# Finding a crystal with a chosen mean nearest-neighbour distance among crystals that contain phosphorus

Among 12 crystals that contain phosphorus, we look for a mean nearest-neighbour distance of 2.15 Å. Anything within 0.02 Å will do. The mean nearest-neighbour distance comes from PET-MAD-S 1.6 calculations in UPET, done for one candidate after another. To guide the choice, we use the mean atomic mass. It is known for all candidates, as listed below.

```
candidate     structure  mean atomic mass (u)
In7P3N4             R3m                 68.05
In3BiAs3P          Amm2                101.15
Al3GaB2P6            Cm                 29.84
AlGaIn3P5            Cm                 59.60
InBAsP             Pmm2                 57.88
GaIn3P4           Pm-3m                 67.26
In8SbAs6P            Cm                 95.05
NaLaZn2Cd2P4         Pm                 64.14
ScP2             P6/mmm                 35.63
Sb2AsPF            C2/m                 73.68
Ga5Sb2AsP2           Pm                 72.90
Ca3Ag3BiP2          P-6                 79.42
```

Among crystals that contain phosphorus, a higher mean atomic mass mostly goes with a larger mean nearest-neighbour distance. This guides our choice. We start with Sb2AsPF. The result is 2.34 Å. Above the target, so the next candidate should have a lower mean atomic mass. InBAsP, at 57.88 u, gives 2.20 Å. Since the value exceeds the target, the next candidate should have a lower mean atomic mass. This is ScP2, at 35.63 u, which yields 2.53 Å. With ScP2, we got further from the target, not closer. The rule of thumb failed here. Other factors matter besides the mean atomic mass. The search continues. Since the value exceeds the target, the next candidate should have a lower mean atomic mass. This is Al3GaB2P6, at 29.84 u, which yields 2.15 Å. We have found the crystal we were looking for. The search is over.